At which pressure does the Fermi velocity of NiSnPF (P4/mmm) equal 2.53 ×10⁵ m/s, within 0.01 ×10⁵ m/s? TPSS calculations in VASP are used to answer this. The geometries were taken from earlier relaxations with PBE. Runs are available at 0, 4, 8 and 12 GPa and at no intermediate or further settings.

A first run at 0 GPa results in 2.34 ×10⁵ m/s. With the first run at the edge of the range giving too low a value, the search could only move in one direction. 4 GPa was therefore used next and gave 2.44 ×10⁵ m/s. Drawing a straight line through the last two points puts the target near 7.6 GPa. The run at 8 GPa, the nearest available setting, gives 2.53 ×10⁵ m/s. This meets the target within the tolerance. The search stops here, with three runs made in total.